**Setting the in-plane stress of Li7NbO6 (R3) by adjusting the biaxial strain in the (0001) plane**

Using PBEsol in the unnamed plane-wave code, we look for the biaxial strain in the (0001) plane that brings the in-plane stress of Li7NbO6 (R3) to 3.4 GPa, within 0.4 GPa. Any answer must be taken from the settings that can actually be run, which are -2, -1, +1 and +2 %.

A first calculation at +1 % yields 1.7 GPa. The current value is too low. It is known that more stretching needs more tensile stress, so +2 % is the sensible next step. The run at +2 % gives 3.3 GPa. This meets the target of 3.4 GPa within the tolerance, so no further runs are needed.